For Si2GeN4 (P2_1/m), we search for the strain along [010] under uniaxial stress that brings the volume per atom to 10.98 Å³. A result within 0.01 Å³ counts as a match. The method is PET-OMat-S+D3(BJ), and the program is UPET 0.3.1. The runs are limited to -1.6, -0.8, 0, +0.8 and +1.6 %.

At 0 %, the first run gives 11.09 Å³. It is known that stretching a crystal usually gives it more volume. The current value is too high, so the next setting was -1.6 %. This run gave 10.98 Å³. This is within the tolerance, and the search is finished.